Calculations with PBE+D3(BJ) in Quantum ESPRESSO 7.5 serve to find the biaxial strain in its plane that brings the mean nearest-neighbour distance of Sb2SeSI2 (single layer) to 2.7583 Å, to within 0.0004 Å. Calculations are available only at -3, -1.5, 0, +1.5 and +3 %, so the answer must be chosen from these settings.

At +1.5 %, the starting point, the result is 2.7515 Å. With the value below the target and no slope available from one run, a second run is made at -1.5 %, giving 2.7555 Å. A straight line through the last two runs reaches the target near -3.6 %. The nearest available setting, -3 %, gives 2.7585 Å. With this result inside the tolerance, the search stops.